Searching crystals that contain cobalt for a chosen formation energy

The target is a formation energy of -1.16 eV/atom, within 0.04 eV/atom. The candidates are 10 crystals that contain cobalt. One candidate at a time is calculated with PBEsol in Quantum ESPRESSO 7.5.

Each candidate has a mean nearest-neighbour distance from earlier calculations. These values are collected in the table.

<table>
<tr><th>candidate</th><th>mean nearest-neighbour distance (Å)</th></tr>
<tr><td>FeCo2Pd (P4/mmm)</td><td>2.5537</td></tr>
<tr><td>BeAlCo2 (Heusler)</td><td>2.3465</td></tr>
<tr><td>AlCo2CuO4 (C2/m)</td><td>1.8771</td></tr>
<tr><td>CoSi (Pnma)</td><td>2.2560</td></tr>
<tr><td>Co3Au (Cu3Au type)</td><td>2.5789</td></tr>
<tr><td>Co2PdGe (Heusler)</td><td>2.5147</td></tr>
<tr><td>Al8Co3Cu3Rh2 (Pmm2)</td><td>2.4902</td></tr>
<tr><td>CoNi (P4/mmm)</td><td>2.4269</td></tr>
<tr><td>CdCo2SiO6 (P-3m1)</td><td>1.8751</td></tr>
<tr><td>Al7Co (Pmmm)</td><td>2.6293</td></tr>
</table>

Earlier results for crystals that contain cobalt show a trend. Those with a larger mean nearest-neighbour distance mostly have a higher formation energy. This guides the choice of candidate.

First, FeCo2Pd is calculated. It gives 0.03 eV/atom. This is above the target. The next candidate should have a smaller mean nearest-neighbour distance. The choice is CdCo2SiO6 (1.8751 Å), which gives -1.16 eV/atom. The crystal matches the target within the tolerance. No further candidates are needed.